# Searching films that contain aluminium for a crystal with the electron affinity I need

The search covers 15 films that contain aluminium, looking for an electron affinity of 3.98 eV within 0.06 eV, and each candidate is calculated individually with HSE06 in VASP 6.6.1. The crystal structures were relaxed beforehand with PBE.

From earlier calculations, the band gap of each candidate is already known:

| candidate | crystal structure | film | band gap (eV) |
|---|---|---|---|
| InAlN2(11-20) | P3m1 | 6.7 Å | 2.13 |
| Al2PN(110) | – | 8 Å, N at the surface | 1.39 |
| AlIn4As5(010) | Cm | 6.5 Å | 1.10 |
| Al2SbAs(11-20) | R3m | 10.6 Å | 1.15 |
| AlGa2B2P5(11-20) | R3m | 7.2 Å | 1.66 |
| Al2CO(100) | Ima2 | 7.9 Å | 1.15 |
| Al2SbP(110) | – | 8 Å, Sb at the surface | 0.76 |
| Al4SbAs3(11-20) | R3m | 10.4 Å | 1.17 |
| Al3As2P(11-20) | P3m1 | 6.0 Å | 0.99 |
| AlInBiSb(11-20) | R3m | 9.2 Å | 1.14 |
| Sc3Al2InN6(11-20) | – | 9 Å, In at the surface | 1.44 |
| AlIn2P3(11-20) | P3m1 | 6.2 Å | 1.37 |
| Al3PN2(110) | Cmc2_1 | 15.1 Å | 3.33 |
| AlInSbAs(11-20) | R3m | 6.6 Å | 0.90 |
| AlHO2(110) | Pnma | 4.1 Å | 5.62 |

In earlier results for films that contain aluminium, those with a larger band gap have mostly had a smaller electron affinity, and this guides the choice here.

For the first candidate, AlIn4As5(010), the calculated electron affinity is 4.32 eV.

Being too high, this calls for a candidate with a band gap that is larger. AlGa2B2P5(11-20), at 1.66 eV, gives 4.10 eV.

Following a linear estimate based on the last two results, a band gap near 1.97 eV should hit the target. Among the candidates left, InAlN2(11-20) (2.13 eV) is nearest and gives 3.96 eV.

This crystal fits the requirement, so no further candidates need to be checked.